Which of 8 crystals of three elements comes to a minimum direct gap of 3.842 eV, give or take 0.100 eV? To find out, PW91 calculations in SIESTA 5.4.2 are run for one candidate at a time. The table below lists the formation energy for each candidate, taken from earlier calculations.

| candidate | formation energy (eV/atom) |
|---|---|
| AuAsO2 (R-3m) | -0.47 |
| LiBiTe2 (R-3m) | -0.56 |
| Sc2InN3 (I4/mmm) | -1.43 |
| ZrSiO4 (I4_1/amd) | -3.24 |
| TiC2O6 (C222) | -1.52 |
| HfSnO4 (P2_1/c) | -2.51 |
| HfSnO4 (Pnc2) | -2.55 |
| Sc5In2N7 (I-4m2) | -1.38 |

Within crystals of three elements, previous results suggest that a higher formation energy usually comes with a smaller minimum direct gap, so the formation energy serves as a guide.

The crystal LiBiTe2 comes first, and its minimum direct gap turns out to be 1.085 eV. Since the result lies below the target, the next candidate should have a lower formation energy. The crystal HfSnO4 (Pnc2), with -2.55 eV/atom, gives 2.453 eV. That is too low, so a crystal with a lower formation energy is chosen next: ZrSiO4, whose formation energy is -3.24 eV/atom. It gives 4.703 eV. The search ends here without a match. Taken together, the results so far and the rule that guided the search place the formation energy of the wanted crystal between -3.24 eV/atom and -2.55 eV/atom, yet none of the untried candidates falls in that range. The closest value found was that of ZrSiO4, at 4.703 eV.